# Which biaxial strain in the (0001) plane gives HfTa2C3 (P-3m1) the volume per atom we want

At what biaxial strain in the (0001) plane does the volume per atom of HfTa2C3 (P-3m1) come to 11.08 Å³ (within 0.03 Å³)? To find out, we ran PBE calculations in GPAW 26.7.0. Runs can only be done at the following settings: -3.6, -2.4, -1.2 and 0 %.

The first result, at 0 %, is 11.64 Å³. The value so far is too high. Since stretching a crystal usually gives it more volume, the next setting to try is −1.2 %, and it gives 11.45 Å³. A straight line through the last two runs reaches the target at about −3.5 %. The nearest available setting is −3.6 %, which gives 11.09 Å³. This is close enough to the target of 11.08 Å³, which ends the search after three runs.